At which pressure the volume per atom of Ba3SrNb2O9 (P6_3/mmc) reaches 16.302 Å³, within 0.050 Å³, is determined below by a series of PBE calculations in Quantum ESPRESSO 7.5. The available runs are restricted to the settings 0, 2, 4 and 6 GPa.

The initial run is made at 0 GPa and gives 17.017 Å³.

As the current value is too high and pressure lowers the volume per atom, the search moves to 4 GPa. The result there is 16.275 Å³.

This lies within the tolerance, and the search is complete after two runs.

The setting for exactly 16.302 Å³, interpolated between the runs, is about 3.85 GPa.